Among 9 crystals that contain tin, one is sought whose band gap equals 3.065 eV, to within 0.050 eV. Candidates are calculated one after another with PBE0@PBE, using GPAW. Structural relaxation preceded these calculations and was performed with r2SCAN. The table below gives the mean atomic mass, known in advance, for every candidate.

```
candidate,mean atomic mass (u)
Sn2Pb3O7 (Cmcm),80.9
HfSnO3 (cubic perovskite),69.0
Li4Cd2GeSnS8 (Pm),43.8
ZrSnTeS3 (P2_1),72.3
K2GeSnCl6 (Pm),48.2
Rb2SnBr6 (Fm-3m),85.5
LaNbSn2O6 (R-3),56.5
GeSnSeS3 (P1),61.1
ZrSnPb2O6 (P4/mmm),72.0
```

In crystals that contain tin, a higher mean atomic mass has usually been associated with a smaller band gap. This observation, limited to crystals that contain tin, guides the order in which candidates are examined.

The first candidate is LaNbSn2O6, and its band gap comes out at 4.235 eV.

As the result is too high, Rb2SnBr6 is chosen next, its mean atomic mass of 85.5 u being higher. It produces 3.051 eV.

This crystal is therefore the one sought, and the search concludes.